To see at which strain along [11-20] under uniaxial stress GaP (wurtzite) attains a band gap of 1.234 eV, within 0.010 eV, we run a sequence of calculations with PBE in CP2K 2026.2. We should keep in mind that runs can only be made at the following settings: -0.5, 0, +0.5 and +1 %.

A first run at +1 % yields 1.161 eV. The first run used a setting at one end of the available range, and its value came out too low. Only settings on one side remain, so the next run uses 0 %. It gives 1.266 eV. A straight line through the last two runs reaches the target at about +0.30 %. The nearest available setting is +0.5 %, and it gives 1.214 eV. Here the search ends without a match. The settings 0 % and +0.5 % are neighbours, and the target of 1.234 eV falls between their results, but neither result lies within the tolerance. The closer of the two is +0.5 %, at 1.214 eV. A straight line between the two results would reach the target at about +0.31 %.